Among 12 crystals that contain nitrogen, a crystal with a mean nearest-neighbour distance of 2.1290 Å (tolerance 0.0200 Å) was sought. Each candidate was calculated in turn with PET-OMat-S in UPET 0.3.1. The mean atomic mass was known for each candidate in advance:

| candidate | structure | mean atomic mass (u) |
|---|---|---|
| HfGe2N4 | Pm | 54.3 |
| Ni4N | Pm-3m | 49.8 |
| HfSi2N4 | Pm | 41.5 |
| LaCuNCl | R3m | 63.0 |
| Hf2MoN3 | Immm | 82.5 |
| FeN | I4/mmm | 34.9 |
| Hf3Mo3CN5 | P3m1 | 75.4 |
| TaNbVN3 | P-6 | 61.1 |
| HfSiN | Cmmm | 73.5 |
| ZrTi3NbN5 | I4mm | 39.8 |
| ZrSi4GeN8 | I-4 | 27.7 |
| HfNbCN | P3m1 | 74.4 |

For crystals that contain nitrogen, earlier results indicated that the mean nearest-neighbour distance was mostly larger where the mean atomic mass was higher. The search made use of this.

The first candidate was FeN, with a mean nearest-neighbour distance of 2.0164 Å.

With the result too low, the search moved to a higher mean atomic mass: Ni4N (49.8 u), which gave 2.0149 Å.

Ni4N did not follow the rule of thumb: its result moved away from the target. The mean atomic mass alone was therefore not decisive, and further candidates were calculated. Since the value fell short of the target, LaCuNCl was chosen for its higher mean atomic mass of 63.0 u. The result was 2.0499 Å.

Since the value fell short of the target, HfSiN was chosen for its higher mean atomic mass of 73.5 u. The result was 2.1267 Å.

This crystal fulfilled the target, 2.1290 Å, and the search ended after four runs.